## Biaxial strain in the (111) plane needed for FeSi (P2_13) to reach a target mean nearest-neighbour distance

The objective was a mean nearest-neighbour distance of 2.2353 Å (tolerance 0.0020 Å) for FeSi (P2_13), adjusted through the biaxial strain in the (111) plane. Runs were done in VASP 6.6.1 with r2SCAN+rVV10. No runs could be made outside the settings -2, -1, 0, +1 and +2 %.

The search started at +2 %, which gave 2.2725 Å. The last result was too high. The next setting, 0 %, was chosen on the side indicated by the fact that stretching a crystal usually moves its atoms apart. It gave 2.2544 Å. A straight-line estimate through the last two results gave roughly -2.1 %. Rounded to the nearest available setting, -2 %, this yielded 2.2359 Å. The tolerance was met, and the search ended here.